Crystals of 5 elements selected by their minimum direct gap

The aim is to find, among 12 crystals of 5 elements, a crystal with a minimum direct gap of 4.809 eV, allowing 0.100 eV. Calculations with HSE06@PBE in GPAW are done for one candidate after another. Structural relaxation had been carried out beforehand with PBEsol, and these structures were used without change. We start from the mean atomic mass of the candidates, which is known and listed here.

```
candidate              mean atomic mass (u)
HfSiGeSnO8 (I-4m2)                    43.83
Cs2Ag4IBrCl4 (Pm)                     87.16
BaZrHfPbO6 (I-4)                      71.02
SrZrHfPbO6 (F-43m)                    66.05
Zn2Pb2Te2SeS (P3m1)                  113.92
CsRbSnI3Br3 (C2)                     106.39
La3Y3TaNbSe14 (P1)                    93.77
Ba3NbGa3Si2O14 (P321)                 43.23
Cs2AgBiIBr5 (I4mm)                   110.91
CsPbIBrCl (Pmmm)                     116.47
Al2Ga3InAs4P2 (P1)                    61.63
Li16TaNbP8O (R3)                      24.03
```

For crystals of 5 elements, earlier results indicate that the minimum direct gap is mostly smaller where the mean atomic mass is higher. This relation helps in choosing which candidate to try.

The search starts with CsPbIBrCl, whose minimum direct gap is found to be 1.905 eV.

Since the value is too low, we move to a crystal with a lower mean atomic mass, namely Al2Ga3InAs4P2 at 61.63 u. Its result is 1.814 eV.

For Al2Ga3InAs4P2, the value moved the wrong way despite its mean atomic mass, which shows that other factors play a part. The search goes on. As the value is too low, the next candidate should have a lower mean atomic mass. For Ba3NbGa3Si2O14, with 43.23 u, the calculation gives 5.660 eV.

Drawing a straight line through the two most recent results, the target corresponds to a mean atomic mass of roughly 47.30 u. Of the candidates left, HfSiGeSnO8 (43.83 u) is nearest, and its result is 4.778 eV.

Since this result falls within the tolerance, this is the crystal that was sought, found after four runs.